## Pressure and the lattice parameter a of GaInAg2S4 (I-4)

The task is to find the pressure at which GaInAg2S4 (I-4) has a lattice parameter a of 5.71 Å, to within 0.01 Å. Calculations with PET-OMAD-S, run in UPET 0.3.1, are used for this. Only the settings 0, 1, 2 and 4 GPa can be computed.

Starting at 0 GPa, the calculation gives 5.73 Å.

So far the value is too high. It is known that pressure usually shortens the lattice parameters. The search therefore moves to 1 GPa, with the result 5.71 Å.

This is within the tolerance, so the search ends.